# Cs2NaAuCl6 (I4/mmm): volume per atom controlled by biaxial strain in the (110) plane

Question: at which biaxial strain in the (110) plane does the volume per atom of Cs2NaAuCl6 (I4/mmm) reach 32.4 Å³, within 0.1 Å³? Calculations with PBE in GPAW answer it. Only the settings -1.2, 0, +1.2 and +2.4 % are available for runs.

A first run at 0 % yields 32.6 Å³. The result so far is too high. As stretching a crystal usually gives it more volume, the search moves to −1.2 %, which yields 32.0 Å³. Result: no setting qualifies. The neighbours −1.2 % and 0 % bracket 32.4 Å³ without reaching the tolerance. 0 % is nearer, with 32.6 Å³. On a straight line between them, 32.4 Å³ is reached at about −0.4 %.